Using VASP with PBEsol, the workflow calculates the density of 15 crystals that contain tellurium one by one until it finds a value of 4.86 g/cm³, within 0.10 g/cm³.

Already known for every candidate, the mean atomic mass is given in the following table.

```
candidate           mean atomic mass (u)
LiInTe2 (P3m1)                     94.24
AsTe (zinc blende)                101.26
SnPb4Te3S2 (C2/m)                 139.44
Zn3BeTeS3 (R3m)                    53.62
MgZn2Cd3Te6 (P31m)                104.82
Sn4TeSe2S (C2/m)                   99.06
ZrWTe8 (P422)                     129.59
MgSn2PbTe4 (Imma)                 122.42
Mg4CdTe5 (R3m)                     84.76
Mg2Cd4Te5Se (Pmm2)                101.27
Rb3KNa4Te4 (P-43m)                 74.82
ZnCd2Te2S (I-4m2)                  96.24
Al2TeSe2 (P1)                      67.90
Cd3TeS2 (C2/m)                     88.16
Pb2TeSe (R3m)                     155.24
```

The choice is guided by earlier results for crystals that contain tellurium, where the density is mostly higher when the mean atomic mass is higher.

Beginning with SnPb4Te3S2, the workflow obtains a density of 7.75 g/cm³. This is too high, so the next candidate should have a lower mean atomic mass. The choice is Mg4CdTe5, whose mean atomic mass is 84.76 u, and it gives 4.19 g/cm³. From the last two points, a linear estimate suggests a mean atomic mass of roughly 95.05 u. The candidate nearest to this is LiInTe2, with 94.24 u, and its result is 4.89 g/cm³. This crystal is therefore the one the search was looking for, and the search ends after three runs.